The target was a band gap of 0.61 eV, within 0.08 eV. The candidates were 12 films that contain indium. I calculated one at a time, with PBEsol in the unnamed code.

These are the mean nearest-neighbour distances from earlier calculations, one per candidate.

| candidate | crystal structure | film | mean nearest-neighbour distance (Å) |
|---|---|---|---|
| Ga3InSb2AsP(010) | Cm | 10.5 Å | 2.4673 |
| La2ScInO6(010) | P2_1/c | 8.8 Å | 2.1246 |
| GaInO3(0001) | R-3 | 14.1 Å | 1.9858 |
| Ti20Al9In6(0001) | – | 11 Å, In at the surface | 2.7205 |
| Ga5InP6(010) | Cm | 5.8 Å | 2.3542 |
| GaIn2AsN2(010) | Imm2 | 3.7 Å | 2.0694 |
| In3Ru(100) | P4_2/mnm | 10.5 Å | 2.6584 |
| AlInAsP(11-20) | R3m | 8.1 Å | 2.4283 |
| In4Te3(10-11) | R-3m | 7.4 Å | 2.9729 |
| ScZnInO4(11-20) | R3m | 5.1 Å | 1.9585 |
| ScInO3(11-20) | R3c | 10.8 Å | 2.0446 |
| La4InTe3(100) | I4/mmm | 6.4 Å | 3.1831 |

I chose by mean nearest-neighbour distance. In earlier results for films that contain indium, crystals with a larger mean nearest-neighbour distance mostly have a smaller band gap.

The first candidate was Ti20Al9In6(0001). Its band gap came out at 0.00 eV.

Too low. Next was Ga3InSb2AsP(010), with a smaller mean nearest-neighbour distance of 2.4673 Å. The result was 0.65 eV.

That matches 0.61 eV within the tolerance. This is the one. It took two runs.